## Crystals of space group I-42d: selection by Debye temperature

Among 11 crystals of space group I-42d, a crystal is sought whose Debye temperature equals 677.07 K, within 20.00 K. Each candidate is calculated in turn with PBE in VASP.

Each candidate's mean nearest-neighbour distance, from earlier calculations, appears in the table below.

| candidate | mean nearest-neighbour distance (Å) |
|---|---|
| SiSnC2 | 1.980 |
| GeSe2 | 2.402 |
| SiSe2 | 2.312 |
| CdCl2 | 2.510 |
| SiPbC2 | 2.007 |
| MgSnN2 | 2.100 |
| MgHfAs2 | 2.610 |
| SnSe2 | 2.577 |
| ZnCl2 | 2.301 |
| HfSe2 | 2.527 |
| LiInS2 | 2.464 |

Among crystals of space group I-42d, a larger mean nearest-neighbour distance has mostly gone with a lower Debye temperature in earlier results. The choice of candidate follows this.

The search starts with LiInS2, whose Debye temperature is found to be 263.17 K. The value is below the target. Moving to a smaller mean nearest-neighbour distance, the search turns to SiSnC2 (1.980 Å), which gives 673.67 K. With this value inside the tolerance, the search is complete after two runs.